Suppose we need the volume per atom of RuAs2 (Pnnm) to be 17.152 Å³, within 0.040 Å³. Calculations with PET-MAD-S 1.6 in UPET tell us which biaxial strain in the (001) plane achieves this. Calculations are available only at the following settings: -1, 0, +1 and +2 %.

A first calculation at +2 % yields 17.422 Å³. The value so far is too high. Since stretching a crystal usually gives it more volume, the next setting to try is +1 %, which gives 17.180 Å³. That is close enough to the target of 17.152 Å³, and the search stops.